Which biaxial strain in the (100) plane gives NiCu2Ru (Cm) a net spin moment per atom of 0.12 μB, within 0.01 μB? We answer this with PBE calculations in the unnamed code. Here the calculation accepts only a few settings, namely -2, -1, 0, +1 and +2 %.

We begin at 0 %, which gives 0.14 μB. The result is above the target. To find the direction, we run at -1 % as well, and obtain 0.12 μB. With this value inside the tolerance, the search is complete after two runs.